Calculations with PET-MAD-S 1.6, run in UPET 0.3.1, are used to locate the biaxial strain in the (001) plane at which the volume per atom of TiCoSb (half-Heusler) comes to 16.47 Å³, with a tolerance of 0.03 Å³. Calculations are available at -0.75, 0, +0.75 and +1.5 % and at no other settings.

We begin at 0 %, where the calculation yields 16.65 Å³.

The value so far is too high. Since stretching a crystal usually gives it more volume, the next setting is -0.75 %, which gives 16.46 Å³. The target of 16.47 Å³ is thereby met within the tolerance, after two runs in all.